Among 10 crystals of space group P-4m2, one with an effective electron mass of 0.61 mₑ within 0.01 mₑ is sought. Each candidate is calculated separately using MS2 in GPAW. Earlier calculations provide the minimum direct gap for all candidates, as listed below.

| candidate | minimum direct gap (eV) |
|---|---|
| CuAgCl2 | 0.393 |
| AlInP2 | 2.179 |
| Na2LiInP2 | 0.958 |
| MgHgS2 | 1.481 |
| ScAlN2 | 3.176 |
| LiInTe2 | 1.271 |
| HfSnO4 | 2.432 |
| GaAlN2 | 2.880 |
| AlBAs2 | 1.113 |
| ScInN2 | 1.912 |

Among crystals of space group P-4m2, a larger minimum direct gap has mostly gone together with a larger effective electron mass in earlier results, and the choice was made accordingly. For the first candidate, Na2LiInP2, the result is 0.12 mₑ. The value is below the target, and GaAlN2, with a larger minimum direct gap of 2.880 eV, is tried next. It gives 0.24 mₑ. Since the value is too low, the next candidate should have a larger minimum direct gap. ScAlN2 (3.176 eV) is chosen and gives 0.62 mₑ. With this result the search is complete: this crystal is the one required.